# AlBP2 (C2/m): pressure required for a target density

The pressure is sought at which AlBP2 (C2/m) has a density of 2.889 g/cm³, within 0.010 g/cm³, using calculations with optB88-vdW in CP2K. Runs could be performed at 0, 2, 4 and 8 GPa and at no other settings.

At 2 GPa, the first run yields 2.839 g/cm³.

The result is too low, and because pressure raises the density, the search moves to 4 GPa, where the value is 2.893 g/cm³.

This is close enough to the target, and two runs suffice.